At which biaxial strain in the (010) plane does the Fermi velocity of MnFeNiPt (Pmmm) come to 2.84 ×10⁵ m/s, within 0.01 ×10⁵ m/s? This question is addressed by PBE calculations performed with FLEUR. Structural relaxation was carried out beforehand at the PBEsol level. No settings other than -1.5, 0, +1.5 and +3 % were included in the calculations.

Starting at 0 %, we obtain 3.00 ×10⁵ m/s.

This exceeds the target, and a single run does not indicate the direction of change, so a second run is performed at +1.5 %, giving 2.91 ×10⁵ m/s.

A straight line through the last two runs reaches the target at approximately +2.7 %. The nearest available setting, +3 %, gives 2.84 ×10⁵ m/s.

Agreement with 2.84 ×10⁵ m/s is thus achieved within the tolerance, concluding the search after three runs.